Which share of Te replaced by Se sets the lattice parameter a of CaTe (rock salt) to a given value

For CaTe (rock salt), I searched for the share of Te replaced by Se that gives a lattice parameter a of 6.03 Å within 0.02 Å, using LDA in CP2K. There are no runs outside 0, 25, 50, 75 and 100 %, so intermediate settings cannot be checked.

Starting at 0 % gives 6.23 Å.
Result of the first run is too high, and it was taken at the outermost setting. The search therefore continues on the only side left, with 50 %, giving 6.04 Å.
That is within the tolerance of the target, so the search stops here after two runs.